# Using the share of Na replaced by Li to bring the transverse speed of sound of NaBr (rock salt) to a wanted value

The task in this exercise is to find the share of Na replaced by Li that brings the transverse speed of sound of NaBr (rock salt) to 2.28 km/s, to within 0.02 km/s, using PBEsol as implemented in VASP. Calculations are available only at the following settings: 0, 25, 75 and 100 %.

The first run, at 75 %, gives 2.18 km/s. One run cannot show whether to increase or decrease the setting, and the value is too low. At 25 % we obtain 1.99 km/s. Reversing direction to 100 % gives 2.29 km/s. Since this result is within the tolerance of the target, no further run is needed. By interpolation, the setting for exactly 2.28 km/s is about 97.7 %.

All of the runs discussed in the steps above are summarised in the table that follows, in the order they were made.

\begin{tabular}{lr}
\hline
share replaced (\%) & transverse speed of sound (km/s) \\
\hline
75 & 2.18 \\
25 & 1.99 \\
100 & 2.29 \\
\hline
\end{tabular}